Matching a transverse speed of sound specification within crystals of three elements

This memo reports a search among 8 crystals of three elements for one with a transverse speed of sound of 2.305 km/s, to within 0.030 km/s. Candidates are calculated one after another with SevenNet-l3i5 using SevenNet 0.13.0. Below are the candidates with their volume per atom, obtained in earlier calculations.

| candidate | volume per atom (Å³) |
|---|---|
| ScFeCo (Imma) | 13.7 |
| GeSnN2 (R-3m) | 12.9 |
| Ni3PdSi4 (Pmc2_1) | 13.0 |
| Si2GeSn5 (Cm) | 29.9 |
| NbCo6Mo (P-6m2) | 11.8 |
| ZrSiC2 (R3m) | 13.9 |
| In3SbP2 (I-4m2) | 29.7 |
| Ga2SbAs (P3m1) | 26.7 |

Earlier results for crystals of three elements show that those with a larger volume per atom mostly have a lower transverse speed of sound. This guides the choice of candidates.

A first calculation for Ni3PdSi4 returns 2.663 km/s. That is too high, so a crystal with a larger volume per atom is next: ScFeCo, with a volume per atom of 13.7 Å³. It gives 2.301 km/s. Since this crystal fits, the search stops after two runs.